In this part we want to find the pressure at which the lattice parameter c of ZrHfN2 (P4/mmm) reaches 4.576 Å, within 0.002 Å. To answer this we ran calculations with SevenNet-0 in SevenNet 0.13.0. Only the settings 0, 3, 6 and 9 GPa were possible for the runs.

The run at 3 GPa comes out at 4.558 Å.

Since pressure usually shortens the lattice parameters and our value was too low, it made sense to try 0 GPa next. That run gave 4.575 Å.

That lies within the tolerance of the target, so no more runs are needed.